This section determines which biaxial strain in the (0001) plane brings the density of K3Sb2Cl9 (P321) to 2.546 g/cm³ within 0.010 g/cm³, using r2SCAN in VASP 6.6.1. Calculations are available only at -3, -1.5, 0, +1.5 and +3 %.

The search starts at 0 %, where the result is 2.499 g/cm³.

So far the value is too low. It is known that stretching a crystal usually lowers its density. The next run accordingly used -1.5 % and obtained 2.551 g/cm³.

This meets the target 2.546 g/cm³ within the tolerance, and no further run is needed.

Interpolation between the runs places the exact value of 2.546 g/cm³ at about -1.36 %.